For HfCl4 (P2/c), the aim is to find the strain along [001] under uniaxial stress at which the minimum direct gap comes to 6.417 eV within 0.005 eV. Calculations with GLLB-SC, carried out in GPAW 26.7.0, settle the matter. All structures had first been relaxed with PBE+D3(BJ), and the present calculations were carried out on these relaxed structures. The calculations, however, can be carried out only at the settings -3, -2, -1 and 0 %, and the answer must therefore be sought among these values.

Starting at 0 %, one obtains 6.399 eV.

Since the first run used a boundary setting and fell short of the target, there was no choice about the direction in which to proceed. The following run, with -1 %, gave 6.418 eV.

With this value inside the tolerance, the search comes to an end.

If one interpolates between the runs, the value of exactly 6.417 eV corresponds to about -0.95 %.